Which of 10 crystals that contain arsenic has an estimated Vickers hardness of 3.23 GPa, within 0.09 GPa? Estimated Vickers hardness is calculated one candidate at a time with MACE-MPA-0+D3(BJ) in MACE. The formation energy of each candidate is known from earlier calculations.

| candidate | formation energy (eV/atom) |
|---|---|
| Ga4SbAs2P (P3m1) | −0.2498 |
| InAs (wurtzite) | −0.1907 |
| Al3In2As3P2 (R3m) | −0.3237 |
| AlGaIn8As10 (Cm) | −0.2095 |
| In3SbAs2 (Pm) | −0.1203 |
| Ga5AsP4 (Cm) | −0.3951 |
| AlGa5Sb4As2 (C2) | −0.1705 |
| AlGa4As5 (I-4m2) | −0.3417 |
| In5SbAs2P2 (I-4m2) | −0.1380 |
| In4As2PN (I-4) | −0.1048 |

Among crystals that contain arsenic, a higher formation energy has mostly gone with a lower estimated Vickers hardness in earlier results. The choice follows this. AlGaIn8As10 first: 3.37 GPa. To bring the result down, InAs was tried, having a higher formation energy of −0.1907 eV/atom. It gives 3.33 GPa. Linear estimate from the last two results: formation energy about −0.1437 eV/atom. Closest remaining is In5SbAs2P2, at −0.1380 eV/atom, giving 3.22 GPa. That meets the target. The search ends with this crystal after three runs.